Which of these 11 crystals that contain cobalt has a density of states near the Fermi level of 1.3 states/eV per atom, give or take 0.1 states/eV per atom? We go through them one by one, computing the density of states near the Fermi level with WC in FLEUR MaX-R8.1. The starting point is a set of structures relaxed with PBEsol, a different method from the one behind these results.

The table below gives the mean atomic mass, which we already have for each candidate.

\begin{tabular}{lrr}
\hline
candidate & structure & mean atomic mass (u) \\
\hline
Co3PtSi4 & R3 & 60.5 \\
Co4Ru2WMo & Amm2 & 89.7 \\
Co5Pd3 & C2/m & 76.7 \\
FeCoPd & Imm2 & 73.7 \\
TaNbCo2Ru2 & Imm2 & 99.0 \\
CdCoO3 & P4/mmm & 43.9 \\
Fe3Co3Pt2 & Pmmm & 91.8 \\
CoWSi & half-Heusler & 90.3 \\
FeCo4Ni3 & P-4m2 & 58.5 \\
Al3CoCu & P3m1 & 40.7 \\
Al2CoIr & P4/mmm & 76.3 \\
\hline
\end{tabular}

We lean on earlier results for crystals that contain cobalt here, which show that those with a higher mean atomic mass mostly also have a higher density of states near the Fermi level.

The first candidate is FeCo4Ni3, with a density of states near the Fermi level of 0.8 states/eV per atom.

Since that is too low, Co4Ru2WMo, with a higher mean atomic mass of 89.7 u, is next. Result: 0.8 states/eV per atom.

The value is too low. The next choice is therefore TaNbCo2Ru2, which has a higher mean atomic mass of 99.0 u, and its result is 1.3 states/eV per atom.

So the search stops here, since this crystal is the one we were after, found after three runs.